Objective: a mean nearest-neighbour distance of 2.290 Å ± 0.001 Å for Y2MoGeS8 (I-4m2), reached by adjusting the biaxial strain in the (001) plane. Method: PBEsol, run in Quantum ESPRESSO. No settings other than -3, -2, -1 and 0 % can be run.

Starting at 0 %, the result is 2.295 Å. Status: the value is too high. It is known that stretching a crystal usually moves its atoms apart. Setting -2 % lies on the side this indicates, and its result is 2.283 Å. The last two runs, joined by a straight line, point to roughly -0.8 %. Run at -1 %: 2.290 Å. The search ends at -1 %, where the value is 2.290 Å. Three runs were needed.

For reference, the following table gives every run made so far, in chronological order.

```
strain (%)  mean nearest-neighbour distance (Å)
0                                         2.295
-2                                        2.283
-1                                        2.290
```